For HfSiC2 (P3m1), we search for the strain along [0001] under uniaxial stress that brings the volume per atom to 13.059 Å³. A result within 0.008 Å³ counts as a match. The method is PBEsol, and the program is ABINIT. The runs are limited to -2, -1, 0, +1 and +2 %.

We begin with a run at 0 %. It gives 12.969 Å³. It is known that stretching a crystal usually gives it more volume. The current value is too low, so the next setting was +2 %. This run gave 13.056 Å³. That is close enough to the target of 13.059 Å³. The search stops here.